Searching crystals of space group P3m1 for a target band gap

Using vdW-DF-C09 in SIESTA, the band gap was computed candidate by candidate to find, among 11 crystals of space group P3m1, one at 1.10 eV within 0.10 eV. Structural relaxation had been performed beforehand with PBE. Each candidate is listed below together with its known mean atomic mass.

| candidate | mean atomic mass (u) |
|---|---|
| AlCu | 45 |
| Si2GeC3 | 27 |
| HfTaNbC3 | 81 |
| Si2PbC3 | 50 |
| TiSiC2 | 25 |
| Al2Ga3BN6 | 30 |
| Y2Al5BN8 | 27 |
| YAlBN3 | 28 |
| AlGaInAs3 | 73 |
| Si2SnC3 | 35 |
| Sc3Al2BN6 | 24 |

Earlier results for crystals of space group P3m1 showed that those with a higher mean atomic mass mostly had a smaller band gap. This trend guided the choice of candidates. The search started with AlGaInAs3 and obtained 0.00 eV. The value lay below the target, and the search moved to a lower mean atomic mass. The candidate Si2PbC3, with a mean atomic mass of 50 u, gave 0.45 eV. To raise the result, we selected Si2SnC3, whose mean atomic mass of 35 u was lower, and obtained 1.15 eV. This value fell within the tolerance, so the crystal was accepted and the search was concluded.